### Selecting from films that contain germanium by ionisation energy

Among 8 films that contain germanium, the search looks for an ionisation energy of 6.542 eV, within 0.060 eV. Each candidate receives its own calculation with PBEsol in GPAW 26.7.0. Before these calculations, a relaxation with PBE fixed the crystal structures.

Earlier calculations provide the band gap of every candidate. The table shows these values.

| candidate | crystal structure | film | band gap (eV) |
|---|---|---|---|
| SiGeSn2(11-20) | R3m | 6.5 Å, H-capped | 1.09 |
| Si4GeC(010) | Cm | 3.6 Å | 0.83 |
| Si2GeN4(010) | P2_1/m | 7.5 Å | 0.94 |
| Ge2N2O(010) | Cmc2_1 | 11.7 Å | 1.66 |
| TiGe2O6(001) | C2 | 5.9 Å | 2.78 |
| Ge3SeO5(001) | – | 11 Å, Se at the surface | 1.26 |
| ZrGeO4(100) | I-4m2 | 7.7 Å | 2.66 |
| MgGeP2(110) | I-42d | 8.2 Å | 0.98 |

For films that contain germanium, earlier results link a larger band gap to a higher ionisation energy in most cases. The choice of the next candidate follows this trend.

The search starts with Si2GeN4(010), whose ionisation energy comes out at 5.859 eV. Since the value lies below the target, the search picks Ge2N2O(010), whose band gap of 1.66 eV is larger. It gives 6.550 eV. The crystal therefore fits the target, which ends the search.